# Which of the crystals that contain cobalt has the wanted bulk modulus

Goal: which of 14 crystals that contain cobalt has a bulk modulus of 112.33 GPa, within 5.00 GPa? Bulk modulus calculated one candidate at a time, with PET-OMat-S in UPET.

Below is the volume per atom for every candidate, taken from earlier calculations.

```
candidate            volume per atom (Å³)
CrInCoCu (P4mm)                      14.6
Co6Ir (P-3m1)                        11.6
CoNi2W2Si4 (P3m1)                    14.2
Hf2CoNi3Si4 (P-4m2)                  13.5
Co7Rh (Fmmm)                         11.4
CoAgGe2 (Pmc2_1)                     16.0
Nb2CrCo3 (P6_3/mmc)                  12.9
InCoCu2 (P4mm)                       13.8
MnCo2NiB2 (Cm)                        8.9
Co2Sb (P4/nmm)                       14.6
Co2PtSi6 (Immm)                      13.9
Co8NiMo (P3m1)                       11.4
CoNiPCl (P3m1)                       15.6
CoIr3Si4 (Pm)                        13.8
```

For crystals that contain cobalt, a larger volume per atom mostly goes with a lower bulk modulus. That is from earlier results. We use it to pick the next candidate.

1. First candidate: CoIr3Si4. Bulk modulus: 205.79 GPa.
2. Too high. Next comes CoAgGe2, whose volume per atom is larger at 16.0 Å³. Its result is 93.03 GPa.
3. From the last two results, a straight line points to a volume per atom of about 15.6 Å³. Ran CoNiPCl (15.6 Å³): 62.85 GPa.
4. CoNiPCl does not follow the rule. Other factors besides volume per atom matter. Going on. Under target, so smaller volume per atom next. Candidate Co2PtSi6, volume per atom 13.9 Å³. Result: 166.66 GPa.
5. Over target, so larger volume per atom next. Candidate CrInCoCu, volume per atom 14.6 Å³. Result: 110.21 GPa.

That matches the target of 112.33 GPa. This is the crystal we looked for.